Dependence of the band gap of BaZrN2 (P4/nmm) on pressure

For BaZrN2 (P4/nmm), we seek the pressure at which the band gap comes to 0.945 eV within 0.010 eV, using PBEsol calculations in the unnamed plane-wave code. Calculations are available only at 0, 4, 8, 12 and 16 GPa, so the answer must be chosen from these settings.

In the first run, at 16 GPa, the value obtained is 0.741 eV. The opening run, at the outermost setting, returned a value that is too low. The remaining candidates all lie on one side of it, so 8 GPa follows, with a result of 0.838 eV. A straight line through the last two runs reaches the target near -0.8 GPa. The nearest available setting, 0 GPa, gives 0.942 eV. With this result inside the tolerance, the search stops.